For TaC (rock salt), the share of C replaced by Si is sought at which the density of states near the Fermi level equals 0.596 states/eV per atom within 0.010 states/eV per atom. The search uses PBEsol as implemented in Quantum ESPRESSO 7.5. Prior to these calculations, all structures had been relaxed using PBE. The set of permitted settings is limited to 25, 50, 75 and 100 %, and any run must use one of these.

At 50 %, the starting point, the result is 0.462 states/eV per atom. The value is too low. With only one point there is no indication of direction, so a second run follows at 25 %, giving 0.391 states/eV per atom. A straight line through the last two runs reaches the target at about 97 %. The nearest available setting is 100 %, which gives 0.600 states/eV per atom. This falls within tolerance, so the search is complete after three runs.